### Locating a wanted bulk modulus among crystals that contain lithium

Among 13 crystals that contain lithium, the aim is to find a crystal with a bulk modulus of 116.1 GPa, within 3.0 GPa. The calculations use vdW-DF-cx in SIESTA 5.4.2 and treat one candidate at a time. The following table lists the volume per atom of each candidate, taken from earlier calculations.

```
candidate     structure  volume per atom (Å³)
NaLi2P          Heusler                  15.7
LiMgAl     half-Heusler                  21.6
LiNbO3              R3c                  10.7
Li2TaSbO6            R3                  10.7
LiBiSO           P4/nmm                  16.7
Li2InPt           F-43m                  16.1
LiMgAuSn          F-43m                  18.6
Li2InAg           F-43m                  17.7
NaLi2As         Heusler                  17.0
LiYAgP2            Pmmm                  17.2
LiNbCl6             R-3                  22.7
LiIn2Pt         Heusler                  17.9
LiIn2Rh         Heusler                  17.1
```

Since earlier results for crystals that contain lithium show that those with a larger volume per atom mostly have a lower bulk modulus, the volume per atom of each candidate offered a guide to where its bulk modulus would lie.

1. LiYAgP2 is calculated first. Its bulk modulus is 80.6 GPa.
2. This is below the target, and NaLi2P is chosen next for its smaller volume per atom of 15.7 Å³. It yields 37.6 GPa.
3. The result for NaLi2P moved away from the target, against the rule of thumb, so the volume per atom is not all that counts. The search continues. With the value too low, a candidate with a smaller volume per atom follows. LiNbO3, whose volume per atom is 10.7 Å³, gives 115.6 GPa.

This matches the target of 116.1 GPa, so the search stops with this crystal.